# Which volume per atom brings the pressure of InP (zinc blende) to a set value

We look for the volume per atom that brings the pressure of InP (zinc blende) to 5.8 GPa, allowing a deviation of 0.5 GPa. The runs are r2SCAN0 calculations carried out in VASP 6.6.1. Calculations are available only at 23.657, 24.16, 24.663, 25.67, 25.772, 26.174 and 26.677 Å³, so the answer has to be chosen from among these settings.

The first run, at 26.174 Å³, gives -2.4 GPa. The result up to now is too low. It is known that a smaller volume means a higher pressure, so the setting should be changed in that sense, and we therefore try 25.772 Å³, obtaining -1.6 GPa. Since the last step helped without reaching the target, we continue in the same direction to 25.67 Å³. The result is -1.0 GPa. On a straight line through the last two points, the target lies at about 24.51 Å³. The closest setting we can use is 24.663 Å³, and there the result is 1.9 GPa. A straight line through the last two runs reaches the target at about 23.31 Å³. The nearest available setting is 23.657 Å³, which gives 5.9 GPa. The result agrees with 5.8 GPa to within the tolerance, and no further runs are needed.